# SiSn2C (P3m1): matching a target mean nearest-neighbour distance by varying the strain along [0001] under uniaxial stress

The question was at which strain along [0001] under uniaxial stress the mean nearest-neighbour distance of SiSn2C (P3m1) reached 2.3355 Å, within 0.0010 Å. We answered it with PBE calculations in GPAW. Runs were possible only at -1.2, 0, +1.2 and +2.4 %.

At 0 %, the first run gave 2.3282 Å. The current value was too low. The next step followed from the fact that stretching a crystal usually moves its atoms apart. We chose +2.4 %. It gave 2.3421 Å. Fitting a straight line to the last two points gave about +1.3 %. At +1.2 %, the nearest available setting, the value was 2.3349 Å. That fell within the tolerance. No further run was needed.